Using PBEsol in VASP, runs at several settings of biaxial strain in the (11-20) plane are made until the volume per atom of MgZnCdO3 (P3m1) lies within 0.02 Å³ of 10.81 Å³. Runs can be done only at -2, -1, 0, +1 and +2 %.

Starting at 0 %, the result is 10.68 Å³.

The value so far is too low. Since stretching a crystal usually gives it more volume, the next setting is +1 %, which gives 10.80 Å³. At +1 % the result is 10.80 Å³, which meets the target of 10.81 Å³. That took two runs in all.